Which of 11 crystals that contain tin has a volume per atom of 31.198 Å³, within 0.800 Å³? To find out, I calculated the volume per atom for one candidate at a time. I used PET-OMat-S in UPET.

The following table gives the mean atomic mass of each candidate, which is already known.

| candidate | mean atomic mass (u) |
|---|---|
| TiSnPbC (P3m1) | 96.45 |
| CdAg2SnTe3S (P1) | 107.71 |
| CsSnI3 (cubic perovskite) | 126.46 |
| CdAg2SnTe2Se2 (Fmm2) | 107.50 |
| SnPbCl4 (R-3m) | 77.95 |
| CdCu2SnTe4 (I-42m) | 108.58 |
| CdSnTe2 (R3m) | 121.58 |
| Mg8SiGe2Sn (I4/mmm) | 40.54 |
| Si2Ge4SnPb (I-4) | 84.07 |
| NiSnP2O8 (C2/m) | 30.61 |
| Si5GeSn2 (R3m) | 56.31 |

Earlier results for crystals that contain tin show a trend. Those with a higher mean atomic mass mostly have a larger volume per atom. We use this to guide the choice.

For the first run, I chose TiSnPbC. Its calculated volume per atom is 21.452 Å³. Since the value is too low, the search moves to a higher mean atomic mass. The next candidate is CdSnTe2, with 121.58 u. It gives 41.261 Å³. I drew a straight line through the last two results. It meets the target at a mean atomic mass of roughly 108.81 u. CdCu2SnTe4 is nearest to this, with 108.58 u, and gives 31.058 Å³. The target of 31.198 Å³ is met within the tolerance. The search over crystals took three runs.